We search 12 films with (11-20) faces for one with an electron affinity of 3.0 eV, within 0.1 eV, and calculate the electron affinity with RPBE in VASP for one candidate at a time. The crystal structures come from an earlier relaxation with PBE.

The following table collects the band gap of the candidates from earlier calculations.

| candidate | crystal structure | film | band gap (eV) |
|---|---|---|---|
| AlInO3(11-20) | R3c | 10.4 Å | 1.8 |
| PbAs2O6(11-20) | P-31m | 10.0 Å | 2.9 |
| Pb2TeSe(11-20) | R-3m | 9.0 Å | 1.1 |
| GaAs(11-20) | wurtzite | 10.1 Å | 1.2 |
| MgZnSeS(11-20) | P3m1 | 8.1 Å | 2.7 |
| SrCaBr4(11-20) | R-3m | 7.8 Å | 3.6 |
| AlGa2N3(11-20) | P3m1 | 9.5 Å | 1.8 |
| ScInN2(11-20) | – | 7 Å, Sc at the surface | 1.3 |
| GeSn2C(11-20) | R3m | 7.9 Å | 0.2 |
| AlInCdO4(11-20) | R3m | 8.4 Å | 1.2 |
| YAlO3(11-20) | R-3c | 10.6 Å | 4.1 |
| Rb2SnF6(11-20) | P-3m1 | 9.3 Å | 5.0 |

The search relies on earlier results for films with (11-20) faces, in which a larger band gap mostly comes with a smaller electron affinity.

We start with AlGa2N3(11-20), which gives 3.7 eV. To bring the value down, we take PbAs2O6(11-20), a crystal with a larger band gap of 2.9 eV. The result is 4.3 eV. PbAs2O6(11-20) does not follow the rule of thumb: its result moves away from the target. Other factors besides band gap play a part, and we keep searching. We are above the target and move to a larger band gap: Rb2SnF6(11-20), at 5.0 eV, yields 3.0 eV. This is the crystal in question, and the search ends after three runs.